## Finding the share of V replaced by Sn that gives VO2 (rutile) a target lattice parameter a

We want to find the share of V replaced by Sn at which VO2 (rutile) has a lattice parameter a of 4.750 Å, give or take 0.010 Å. The runs use CHGNet 0.3.0 in the chgnet package. Calculations are possible at 25, 50, 75 and 100 %, and at no other settings.

We start at 100 % and get 4.835 Å. With the first run at the end of the range already too high, every remaining candidate lies on one side. The workflow picks 75 % and obtains 4.746 Å. Since the value is within the tolerance, the workflow stops at this point. For exactly 4.750 Å, interpolation between the runs gives a setting of roughly 76.1 %.